The aim is to find, among 8 crystals that contain selenium, one with a band gap of 0.9 eV, within 0.1 eV. Candidates are calculated one by one with r2SCAN in VASP. Before these calculations, each structure was relaxed with PBEsol.

Each candidate's mean atomic mass, known beforehand, is given below.

| candidate | structure | mean atomic mass (u) |
|---|---|---|
| Pt2Te3Se | C2/m | 142 |
| SnSeS | I4_1md | 77 |
| MgCd2Se3 | I-4m2 | 81 |
| Sb4SeS3I4 | Pm | 97 |
| CoCu2PbSe4 | I-42m | 89 |
| Cs2CdSe2O6 | R-3m | 57 |
| Sn3SeS2 | C2/m | 83 |
| Y2CdSe4 | P3m1 | 87 |

In earlier results for crystals that contain selenium, mean atomic mass and band gap mostly move in opposite directions. A candidate with a higher mean atomic mass is therefore expected to have a smaller band gap. First: CoCu2PbSe4. Result: 0.0 eV. Too low. Next comes SnSeS, with a lower mean atomic mass of 77 u. Result: 0.9 eV. This is the crystal that was looked for, so the search ends.